The objective was an ionisation energy of 5.17 eV, within 0.10 eV, from one of 12 films with (110) faces. Candidates were calculated one after another in VASP with LDA. The structures were not relaxed in these runs. They had been relaxed earlier with PBEsol. Previously calculated band gaps of the candidates are listed below.

```
candidate	crystal structure	film	band gap (eV)
CdGeAs2(110)	I-42d	6.3 Å	0.31
SrSe(110)	rock salt	6.6 Å	0.97
InAs(110)	–	13 Å, As at the surface	0.48
Cs3I2Br(110)	P4/mmm	9.4 Å	3.39
AlGaO3(110)	C2/m	11.6 Å	1.93
Si3SeO5(110)	–	11 Å, Se at the surface	2.38
SiO2(110)	C222_1	4.4 Å	5.38
MgZnTe2(110)	–	11 Å, Te at the surface	2.00
ThSiO4(110)	–	13 Å, O at the surface	4.22
In3As2P(110)	–	13 Å, P at the surface	0.49
SiGe(110)	zinc blende	7.9 Å, H-capped	1.15
Li3ICl2(110)	I4/mmm	13.7 Å	4.53
```

Among films with (110) faces, earlier data showed band gap and ionisation energy mostly rising together: a larger band gap usually meant a higher ionisation energy. Candidates were picked accordingly.

AlGaO3(110) was calculated first. Its ionisation energy came out at 6.24 eV.

Too high. The next candidate, In3As2P(110), had a smaller band gap (0.49 eV) and gave 5.15 eV.

This crystal fulfilled the target, 5.17 eV, and the search ended after two runs.